# The strain along [1-100] under uniaxial stress at which InNiAg (P3m1) attains a chosen transverse strain

The aim here is to find the strain along [1-100] under uniaxial stress at which InNiAg (P3m1) has a transverse strain of 0.9 % to within 0.1 %. We address this with PBEsol in VASP 6.6.1. Runs are available at -2, -1, +1 and +2 % and at no other settings.

At -1 %, the starting point, the result is 0.4 %.

The value so far is too low. Since a crystal that is stretched in one direction usually shrinks across it, the next run moved to -2 %, which gave 0.9 %. That result lies within the tolerance, and no further runs were needed. The search took two runs in total.